The runs below seek the biaxial strain in the (0001) plane at which TaW3Mo2N6 (P3m1) has a strain normal to the plane of −1.020 %, within 0.100 %. All of them were carried out with PBEsol in VASP 6.6.1. Runs can be carried out at -1.6, -0.8, +0.8 and +1.6 % and at no other settings.

Starting at +0.8 %, the value obtained is −0.520 %.

The value so far was too high, and since a crystal that is stretched in a plane usually gets thinner across it, the search moved to +1.6 %, which gave −1.028 %.

The result falls within the tolerance around the target −1.020 %, which ended the search after two runs.

Between the runs, exactly −1.020 % would correspond to about +1.587 %, as estimated by interpolation.